Among 14 films with (11-20) faces that contain phosphorus, the task is to find a crystal whose ionisation energy is 5.60 eV to within 0.04 eV. The ionisation energy is calculated with HSE06@PBE, in GPAW 26.7.0, candidate by candidate. The crystal structures had been relaxed beforehand with PBE.

Earlier calculations give the following band gap for each candidate.

| candidate | crystal structure | film | band gap (eV) |
|---|---|---|---|
| Al2AsP(11-20) | P3m1 | 7.9 Å | 2.518 |
| AlInAsP(11-20) | R3m | 8.2 Å | 1.982 |
| Al3InP4(11-20) | P3m1 | 9.9 Å | 2.308 |
| Li4CdP2(11-20) | R-3m | 10.9 Å | 1.457 |
| Al2GaP3(11-20) | P3m1 | 3.9 Å | 2.934 |
| Al2InP3(11-20) | P3m1 | 4.0 Å | 2.906 |
| Ga2AsP(11-20) | R3m | 6.0 Å | 1.008 |
| AlGa2As2P(11-20) | P3m1 | 10.0 Å | 1.526 |
| AlGaInP3(11-20) | P3m1 | 4.0 Å | 2.754 |
| Al5B5P2N8(11-20) | – | 7 Å, P at the surface | 2.782 |
| Ga5In10As11P4(11-20) | – | 11 Å, P at the surface | 1.170 |
| GaBPN(11-20) | R3m | 4.8 Å | 1.372 |
| Al2SbP(11-20) | R3m | 4.1 Å | 2.533 |
| GaP(11-20) | wurtzite | 9.7 Å | 2.268 |

In films with (11-20) faces that contain phosphorus, as earlier results show, a higher ionisation energy mostly accompanies a larger band gap. The search uses this as a guide.

Candidate one is GaP(11-20): 5.91 eV. As the value is above the target, AlInAsP(11-20) is chosen next for its smaller band gap of 1.982 eV. It yields 5.66 eV. That is too high. The next candidate has a smaller band gap: AlGa2As2P(11-20) (1.526 eV), which gives 5.60 eV. This crystal is the one sought, and the search ends.